The task: find, among 10 crystals that contain tellurium, a crystal whose longitudinal speed of sound is 3.60 km/s within 0.05 km/s. We run MACE-MPA-0 in MACE, one candidate at a time.

Here is the volume per atom of each candidate, as found in earlier calculations.

\begin{tabular}{lr}
\hline
candidate & volume per atom (Å³) \\
\hline
Cd4Hg2Te5S (P3m1) & 35.268 \\
MgCd4Te4S (Cm) & 33.954 \\
ZnTeO4 (Pnma) & 14.335 \\
Bi4TeSeO4 (Cmmm) & 19.849 \\
CuGe3TeSe3 (P4/mmm) & 22.242 \\
CsTe2Se6 (R-3m) & 36.037 \\
Ca2MgTe3 (Cc) & 41.281 \\
MnCrTe2 (R3m) & 31.866 \\
VMoTe2 (P-3m1) & 21.602 \\
Cu4Te2SeS (P3m1) & 22.453 \\
\hline
\end{tabular}

The choice follows a trend seen for crystals that contain tellurium. Earlier results show that a larger volume per atom mostly comes with a lower longitudinal speed of sound.

1. First up is MnCrTe2, which gives 3.27 km/s.
2. That is too low, so the next pick has a smaller volume per atom: Cu4Te2SeS, at 22.453 Å³. It gives 3.53 km/s.
3. From the last two results, a straight line gives a volume per atom of about 19.919 Å³. Closest among the rest is Bi4TeSeO4 at 19.849 Å³, which gives 3.57 km/s.

The search stops with this crystal, since it is the one we were looking for.